### Search over share of Mo replaced by W for the target density of HfMoCN (P3m1)

The goal is the share of Mo replaced by W that brings the density of HfMoCN (P3m1) to 14.647 g/cm³, with a tolerance of 0.200 g/cm³. The runs use PBEsol in VASP. Only the settings 0, 33.3, 66.7 and 100 % are available for runs.

Starting at 0 %, the calculation gives 11.408 g/cm³. The first run uses a setting at the end of the available range and gives a value that is too low. Only settings on one side remain, so the next run uses 66.7 %, which gives 13.581 g/cm³. A linear estimate from the last two runs puts the target near 99 %. We run at 100 %, the closest available setting, and obtain 14.663 g/cm³. That is within the tolerance, which ends the search after three runs.

The runs described above appear below in the order in which they were carried out.

| share replaced (%) | density (g/cm³) |
|---|---|
| 0 | 11.408 |
| 66.7 | 13.581 |
| 100 | 14.663 |